Finding a crystal with a chosen band gap among crystals that contain bismuth

I look for a band gap of 1.295 eV, within 0.100 eV, among 13 crystals that contain bismuth. Each candidate is calculated separately with LDA in GPAW 26.7.0. The geometries come from an earlier PBEsol relaxation. Each candidate with its known mean atomic mass:

```json
[
  {"candidate": "Ga2InBi2P (I-4m2)", "mean atomic mass (u)": 117.20},
  {"candidate": "Cs2CuBiBr6 (P4/mmm)", "mean atomic mass (u)": 101.78},
  {"candidate": "FeBiCl (Pmn2_1)", "mean atomic mass (u)": 100.09},
  {"candidate": "BiPO4 (Cmcm)", "mean atomic mass (u)": 50.66},
  {"candidate": "NbPb2BiO6 (Pmm2)", "mean atomic mass (u)": 81.23},
  {"candidate": "Ge2BiSbSe5 (Cm)", "mean atomic mass (u)": 96.76},
  {"candidate": "BiVO4 (P4/nbm)", "mean atomic mass (u)": 53.99},
  {"candidate": "ScInBi2O6 (R-3)", "mean atomic mass (u)": 67.37},
  {"candidate": "PtBi2 (Pa-3)", "mean atomic mass (u)": 204.35},
  {"candidate": "LaAlBi2O6 (R3)", "mean atomic mass (u)": 67.98},
  {"candidate": "BiSbS3 (C2)", "mean atomic mass (u)": 85.38},
  {"candidate": "HfCoBi (half-Heusler)", "mean atomic mass (u)": 148.80},
  {"candidate": "Ti2RuBiO6 (R3)", "mean atomic mass (u)": 50.18}
]
```

Previous results for crystals that contain bismuth link mean atomic mass and band gap. Those with a higher mean atomic mass mostly have a smaller band gap, and I choose on that basis.

I begin with ScInBi2O6 and get a band gap of 2.624 eV. Too high. Moving to a higher mean atomic mass, the next choice is Ga2InBi2P (117.20 u), which yields 0.000 eV. The last two results, joined by a straight line, point to a mean atomic mass of about 92.61 u. I pick Ge2BiSbSe5, at 96.76 u, and get 0.177 eV. That is below the target. Next is LaAlBi2O6, with a lower mean atomic mass of 67.98 u. Result: 2.746 eV. A linear estimate gives a mean atomic mass of about 84.24 u. Among the remaining candidates, BiSbS3 is closest with 85.38 u. It gives 0.685 eV. A straight line through the last two results puts the target at a mean atomic mass of about 80.23 u. Of those left, NbPb2BiO6 comes nearest, at 81.23 u. It gives 1.339 eV. This crystal fits, which ends the search.